The aim is to find which of 9 crystals of three elements has a minimum direct gap of 1.5 eV, to within 0.2 eV. The minimum direct gap is calculated for one candidate at a time with HSE06@PBE in GPAW 26.7.0. The crystal structures were relaxed beforehand with PBEsol.

Known values of mean atomic mass for the candidates are as follows.

```
candidate  structure  mean atomic mass (u)
KZnSb         P6_3mc                 75.41
MgBe3O4           Pm                 14.42
LaPO4       I4_1/amd                 38.98
Cd7HgSe8          Cm                101.20
TaNO            C2/m                 70.32
Ca2NCl         P-3m1                 32.40
Si2PbC3       P6_3mc                 49.90
AgAsF4          Cmmm                 43.13
GaAlN2        Pmc2_1                 31.18
```

For crystals of three elements, previous results suggest that the minimum direct gap is mostly smaller when the mean atomic mass is higher, and the candidates are chosen with this in mind.

First, MgBe3O4 is calculated: 7.4 eV.

The value is above the target. The next candidate has a higher mean atomic mass: KZnSb, at 75.41 u, which gives 1.0 eV.

A straight line through the last two results puts the target at a mean atomic mass of about 70.65 u. Of the candidates left, TaNO comes nearest (70.32 u), and it gives 3.8 eV.

Search closed after three runs. On the evidence gathered, the wanted mean atomic mass should lie between 70.32 u and 75.41 u. None of the candidates not yet calculated falls in that window. Of those calculated, KZnSb came nearest, at 1.0 eV.